We looked for the thickness of a hydrogen-capped film with (10-10) faces that brings the electron affinity of Si (P6_3/mmc) to 3.771 eV (tolerance 0.010 eV), calculating with LDA in CP2K 2026.2. Relaxation of the structures had been done with PBE ahead of these runs. Only 6.7, 10, 13.3 and 16.7 Å can be used as settings for the runs.

A first calculation at 6.7 Å yields 3.612 eV. The opening run used the end setting and fell short. Only one side of the range is left to try, so the next run uses 10 Å, giving 3.722 eV. That step went the right way but not far enough, so we moved on to 16.7 Å, which gives 3.804 eV. Between 10 Å and 16.7 Å the target must be crossed, so 13.3 Å comes next. It gives 3.774 eV. That meets the tolerance, and the search finishes after four runs.